We look for the share of Mg replaced by Zn at which Mg4SiSnO8 (F-43m) has a mean nearest-neighbour distance of 1.8749 Å, within 0.0004 Å, using PBEsol in the unnamed plane-wave code. We can run the calculations at 0, 25, 50, 75 and 100 %, and at no other settings.

Starting at 25 %, we get 1.8728 Å. This is too low, and one run does not tell us which way to go. A second run at 75 % gives 1.8782 Å. A linear estimate from the last two runs puts the target near 44 %. We run at 50 %, the closest setting available, and get 1.8751 Å. That is within the tolerance, which ends the search after three runs.